The biaxial strain in the (10-10) plane at which the in-plane stress of WMoN2 (P3m1) equals −5.79 GPa within 1.00 GPa is sought. Calculations are carried out with PBE in CP2K 2026.2. Runs are restricted to the settings -3, -1.5, +1.5 and +3 %.

The search is started at −3 %, where −8.35 GPa is found.

The next setting is −1.5 %, since the value so far is too low and more stretching needs more tensile stress. The run with −1.5 % returns −5.79 GPa. This is within the tolerance around the target of −5.79 GPa, and the search is ended after two runs.